In this exercise, the Debye temperature of 9 crystals of space group Pm is calculated one candidate at a time, using PET-OMat-S in UPET 0.3.1, until one comes within 10.00 K of 369.76 K. Earlier calculations give the volume per atom of each candidate, as listed in the table below.

| candidate | volume per atom (Å³) |
|---|---|
| AlGa2BP2N2 | 13.808 |
| HfTi2Ni2Si3 | 14.678 |
| PdPt3Si3Ge | 15.646 |
| Al2GaInSe2S4 | 25.436 |
| ZrWO5 | 14.388 |
| Pt3RuSi3Ge | 15.283 |
| Si5PbN8 | 11.612 |
| Pt3IrSi4 | 15.067 |
| Ni3PdSi4 | 12.870 |

For crystals of space group Pm, previous calculations suggest that as the volume per atom rises, the Debye temperature tends to fall. We choose the next candidate on that basis.

Our first candidate, Ni3PdSi4, gives 442.33 K. The value lies above the target, and the next choice is therefore Pt3IrSi4, with a larger volume per atom of 15.067 Å³. Its result is 341.75 K. A straight line through the last two results puts the target at a volume per atom of about 14.455 Å³. Of the remaining candidates, ZrWO5 comes nearest (14.388 Å³), and it gives 424.76 K. Too high. A larger volume per atom should help, so HfTi2Ni2Si3 is next, with a volume per atom of 14.678 Å³. It gives 367.54 K. This crystal meets the requirement, so no further candidates need to be checked.